Which of 10 crystals of space group I4_1md that contain selenium has a lattice parameter c of 11.000 Å, within 0.060 Å? We calculate the lattice parameter c for one candidate at a time. Each run uses PBEsol in VASP.

The following table gives the known mean atomic mass of every candidate.

\begin{tabular}{lr}
\hline
candidate & mean atomic mass (u) \\
\hline
Ga2Se3 & 75.27 \\
ScAgSeO & 61.95 \\
LuAgSeO & 94.45 \\
V2SeO2 & 42.57 \\
Ga2TeSe2 & 85.00 \\
NaBiSeS & 85.75 \\
YAgSeO & 72.94 \\
In2Se3 & 93.31 \\
Al2Se3 & 58.18 \\
GdAgSeS & 94.04 \\
\hline
\end{tabular}

We know something about crystals of space group I4_1md that contain selenium from earlier results. Their mean atomic mass and lattice parameter c mostly rise together. So a candidate with a higher mean atomic mass likely has a larger lattice parameter c.

First comes GdAgSeS. The calculated lattice parameter c is 11.954 Å. The last result is too high. We therefore try Ga2Se3, whose mean atomic mass of 75.27 u is lower. This gives 11.029 Å. This is the crystal we were looking for. The search stops here.